### Finding the pressure that gives Ti2AlN (P6_3/mmc) the wanted mean nearest-neighbour distance

Goal: find the pressure that brings the mean nearest-neighbour distance of Ti2AlN (P6_3/mmc) to 2.2075 Å within 0.0030 Å, using PET-OMAD-S calculations in UPET. I can run the calculation at 0, 5, 10 and 15 GPa and at no other setting.

My first setting was 0 GPa, which gives 2.2493 Å.

Status: the value is too high. From physics, pressure usually brings the atoms closer together. I therefore ran 10 GPa next, which returned 2.2094 Å. This is close enough to the target of 2.2075 Å, and the search ends after two runs.